**Value of share of Co replaced by Pd giving a required net spin moment per atom for Co4N (Pm-3m)**

At which share of Co replaced by Pd does the net spin moment per atom of Co4N (Pm-3m) reach 1.260 μB, within 0.050 μB? Calculations with PBE in VASP answer this. The settings open to calculation are 0, 37.5, 50 and 75 %, and no others.

At 75 % the result is 0.300 μB. The result of the first run, made at an end of the range, is too low. Only settings on one side are left, and 50 % comes next, giving 0.745 μB. A straight line through the last two runs reaches the target at about 21 %. The nearest available setting, 37.5 %, gives 0.922 μB. Taking the last two runs as a straight line, the target falls at about 14 %. The closest setting available, 0 %, yields 1.260 μB. That is close enough to the target, so the search stops here.